Among 13 crystals of space group P-4m2, the one with a minimum optical phonon frequency of 37 cm⁻¹, within 7 cm⁻¹, was sought. The minimum optical phonon frequency was calculated for one candidate at a time with r2SCAN in GPAW 26.7.0. The following table gives the mean nearest-neighbour distance of the candidates, taken from earlier calculations.

```json
[
  {"candidate": "Si3C", "mean nearest-neighbour distance (Å)": 2.0656},
  {"candidate": "KInSe2", "mean nearest-neighbour distance (Å)": 2.7519},
  {"candidate": "Li2CrSe2", "mean nearest-neighbour distance (Å)": 2.5573},
  {"candidate": "Al4As3P", "mean nearest-neighbour distance (Å)": 2.4319},
  {"candidate": "CsKMgS2", "mean nearest-neighbour distance (Å)": 2.8859},
  {"candidate": "GaAlP2", "mean nearest-neighbour distance (Å)": 2.3710},
  {"candidate": "HgCdSe2", "mean nearest-neighbour distance (Å)": 2.6612},
  {"candidate": "CsKMgTe2", "mean nearest-neighbour distance (Å)": 3.2072},
  {"candidate": "SiGe2Pb", "mean nearest-neighbour distance (Å)": 2.5151},
  {"candidate": "Al2GaInSb4", "mean nearest-neighbour distance (Å)": 2.6890},
  {"candidate": "GaInAs2", "mean nearest-neighbour distance (Å)": 2.5198},
  {"candidate": "AlBP2", "mean nearest-neighbour distance (Å)": 2.1225},
  {"candidate": "AlInSbAs", "mean nearest-neighbour distance (Å)": 2.6057}
]
```

Earlier results for crystals of space group P-4m2 show that those with a larger mean nearest-neighbour distance mostly have a lower minimum optical phonon frequency. This relation was used to guide the choice of candidates. The calculation for Al4As3P, taken first, gave 90 cm⁻¹. This result is too high, so a candidate with a larger mean nearest-neighbour distance was taken next: Al2GaInSb4, with a mean nearest-neighbour distance of 2.6890 Å. It gave 45 cm⁻¹. According to a linear estimate, a mean nearest-neighbour distance of about 2.7347 Å is required. The nearest candidate left is KInSe2, at 2.7519 Å, which gave 38 cm⁻¹. The result matches the target of 37 cm⁻¹, and the search among the crystals was ended.